We have 9 crystals that contain oxygen and want one whose mean nearest-neighbour distance is 2.1455 Å, give or take 0.0070 Å. The mean nearest-neighbour distance is calculated with r2SCAN in the unnamed plane-wave code, one candidate at a time. The table gives the known mean atomic mass of each candidate.

| candidate | structure | mean atomic mass (u) |
|---|---|---|
| ZrTi2O | Cmmm | 51 |
| SrSnO3 | Pnma | 51 |
| BaZrAl2O6 | R32 | 38 |
| Ag2BiSbO4 | C2 | 76 |
| BaTaO3 | cubic perovskite | 73 |
| La2ZrPbO6 | R32 | 67 |
| Zr4TiSn3O16 | Pmm2 | 43 |
| Sr2CaV2O7 | Amm2 | 36 |
| LiAlO2 | R3m | 16 |

We lean on earlier results for crystals that contain oxygen, in which a higher mean atomic mass mostly goes together with a larger mean nearest-neighbour distance.

1. Starting with La2ZrPbO6, we get a mean nearest-neighbour distance of 2.1812 Å.
2. That is too high, so we moved to a crystal with a lower mean atomic mass: ZrTi2O, at 51 u. It gives 2.1452 Å.

This is the one we were looking for, found after two runs.